This search concerns TiN (rock salt): which thickness of a film with (001) faces gives a work function of 2.586 eV, within 0.020 eV? Each run is a PBE calculation in VASP 6.6.1. The geometries were taken from an earlier relaxation with PBEsol. Only the settings 4.2, 8.4, 12.6 and 16.8 Å are available, so the search is limited to these values.

Run one is at 16.8 Å. It gives 2.902 eV. The value from the first run, made at the extreme setting, is too high. With only one direction left, we take 12.6 Å next. The result is 2.864 eV. Right direction, but still short. Going on to 4.2 Å gives 2.589 eV. The value lies within the tolerance of the target, so no further runs are needed.